## Searching crystals that contain tellurium for a wanted minimum direct gap

Among 12 crystals that contain tellurium, we want one whose minimum direct gap comes to 3.61 eV, within 0.05 eV. The calculations use rSCAN in VASP 6.6.1, one candidate at a time. Before these calculations, the crystal structures had been relaxed with a different method, r2SCAN.

We already have the mean atomic mass for all candidates, as listed here:

| candidate | mean atomic mass (u) |
|---|---|
| ZnPbTeS (R3m) | 108.06 |
| CdPb2Te3 (P-3m1) | 151.60 |
| Ge2BiSbTe5 (Cm) | 123.78 |
| Mg5Te3Se2 (C2/m) | 66.23 |
| ZnCd3PbTe4Se (C222) | 119.92 |
| Pb4Te3S (C2/m) | 155.46 |
| Ca2WTeO8 (I-4) | 43.30 |
| Tl4PbTe3 (I4/mcm) | 175.94 |
| Zn5HgTe6 (Pm) | 107.76 |
| Ga7Te10 (R32) | 103.77 |
| GeSn4PbTe6 (C2/m) | 126.69 |
| InGe2SbTe5 (Cm) | 113.32 |

Earlier results for crystals that contain tellurium show that those with a higher mean atomic mass mostly have a smaller minimum direct gap. We use this to guide our choice.

First we calculate InGe2SbTe5 and get a minimum direct gap of 0.47 eV. Too low. So we look for a lower mean atomic mass and choose Mg5Te3Se2, at 66.23 u. Its result is 1.41 eV. The value is below the target. We move to a lower mean atomic mass and pick Ca2WTeO8, with 43.30 u, which gives 3.64 eV. That is the crystal we wanted. The search ends here.